Target: volume per atom of 16.48 Å³, tolerance 0.70 Å³, among 12 crystals that contain zinc. Volume per atom is computed per candidate, using PET-MAD-S 1.6 in UPET.

Known mean atomic mass for each candidate:

```
candidate   structure  mean atomic mass (u)
ZnHg4Te5          R3m                   151
ZnAl2P2I2          C2                    62
ZnIn2Te4          I-4                   115
ZnSiCl6            P3                    38
ZrZn3          I4/mmm                    72
Li3Zn          I4/mmm                    22
Zn7HgSe4S4         Pm                    69
Zn2CdHgS4          Cm                    72
Lu6ZnInC2      P4/mmm                   125
NaLaZn4P4        P2/m                    55
Zn3CdTe2S2       Cmm2                    78
ZnCd2Te3        I-4m2                   112
```

Guide for the selection: in earlier results for crystals that contain zinc, mean atomic masses and volumes per atom mostly rise together. Starting point ZnIn2Te4, result 34.17 Å³. The result is above target, so Li3Zn, with a lower mean atomic mass of 22 u, is next. It gives 16.47 Å³. Match found after two runs: this is the crystal that was sought.